This search looks for the biaxial strain in the (100) plane that gives In2O3 (C2/m) a volume per atom of 13.132 Å³. The tolerance is 0.030 Å³. Each run uses PET-OMAD-S+D3(BJ) in UPET 0.3.1. Only -2, -1, 0, +1 and +2 % can be used. Other settings are not available for runs.

The first run is at 0 %. It gives 12.999 Å³.
The value so far is too low. It is known that stretching a crystal usually gives it more volume. The next setting is therefore +2 %. It gives 13.293 Å³.
The last two runs suggest, on a straight line, a setting of about +0.9 %. The nearest available one is +1 %. At +1 %, the value is 13.140 Å³.
This lies within the tolerance. The search took three runs.